This record asks which of 11 sheets that contain sulfur has an electron affinity of 5.107 eV, to within 0.060 eV. The electron affinity is calculated for one candidate at a time with optB88-vdW in CP2K 2026.2. Structures were taken as relaxed with PBE+D3(BJ) prior to the calculations reported here.

For each candidate, the band gap is already known from earlier calculations and is given here.

```
candidate                 form  band gap (eV)
ZrHf2S6           single layer          1.208
Hf2Se3S               3 layers          0.602
WMo2S6            single layer          1.820
PtSn2Se2S4        single layer          1.485
InS         parallel, S over S          1.432
ZrHfS4                2 layers          1.087
WMo2Se4S2         single layer          1.627
BiSbS3                2 layers          0.752
In3Se2S           single layer          1.603
MoTeS                 2 layers          0.875
TiSn2S6           single layer          0.591
```

For sheets that contain sulfur, earlier results link a larger band gap to a smaller electron affinity in most cases, so candidates were chosen with this in mind. The first candidate is PtSn2Se2S4, with an electron affinity of 5.000 eV. With the result too low, the next choice is InS, which has a smaller band gap (1.432 eV). The calculation gives 5.073 eV. This crystal is therefore the one sought, and the search ends here.